For a set of 12 crystals that contain nitrogen, the task is to find one with an effective hole mass of 0.44 mₑ, within 0.03 mₑ. Candidates are calculated one by one with r2SCAN in GPAW.

Values of minimum direct gap from earlier calculations are collected for all candidates in the following table.

| candidate | structure | minimum direct gap (eV) |
|---|---|---|
| Y2Sc3Al3N8 | Cm | 1.6 |
| YScAlN3 | Imm2 | 1.6 |
| Al4In2P5N | Cm | 0.3 |
| CaMgHN | I-4m2 | 2.3 |
| AlIn3N4 | Pc | 0.8 |
| YSc4InN6 | Cm | 1.0 |
| Si3Ge3N8 | Pm | 4.0 |
| Ca2AuN | Heusler | 0.8 |
| YScIn2N4 | Cm | 1.7 |
| Sc3AlN4 | C2/m | 0.8 |
| YScAlN3 | C2/m | 1.6 |
| ScAl2InN4 | P4mm | 1.2 |

Earlier results for crystals that contain nitrogen show that those with a larger minimum direct gap mostly have a larger effective hole mass. This was used to guide the choice of the next candidate.

For the first candidate, ScAl2InN4, the result is 0.55 mₑ.

This is too high, so a crystal with a smaller minimum direct gap is next: AlIn3N4, whose minimum direct gap is 0.8 eV. It gives 0.37 mₑ.

A linear estimate from the last two results points to a minimum direct gap of about 1.0 eV. The closest remaining candidate is YSc4InN6, with 1.0 eV, which gives 0.44 mₑ.

This is within the tolerance, and the search ended after three runs with this crystal.